## Choice of strain along [110] under uniaxial stress for a target mean nearest-neighbour distance of PtW (P4/mmm)

The aim is to find the strain along [110] under uniaxial stress at which the mean nearest-neighbour distance of PtW (P4/mmm) reaches 2.7337 Å, within 0.0010 Å. Calculations with PET-OMat-S in UPET are used. The available settings are limited to -4.5, -3, -1.5 and 0 %.

A first run at 0 % gives 2.7418 Å. Because stretching a crystal usually moves its atoms apart, a value that is too high points to the next setting, -1.5 %. It gives 2.7332 Å. The result is within tolerance, which ends the search after two runs. Exactly 2.7337 Å corresponds, by interpolation, to about -1.41 %.